# Search over biaxial strain in its plane for a target maximum zone-centre phonon frequency without LO shift in WSeS (single layer)

This section determines the biaxial strain in its plane at which WSeS (single layer) has a maximum zone-centre phonon frequency without LO shift of 412 cm⁻¹, within 1 cm⁻¹, using PBE in GPAW. Only the following settings are available for the runs: -1, 0, +1 and +2 %.

With the first setting, 0 %, the value is 408 cm⁻¹.

With the value below the target and only one run so far, a second run at +1 % is needed. It yields 404 cm⁻¹.

A straight line through the last two runs reaches the target at about −1.0 %. The nearest available setting is −1 %, which gives 412 cm⁻¹.

That is close enough to 412 cm⁻¹, so the search stops after three runs.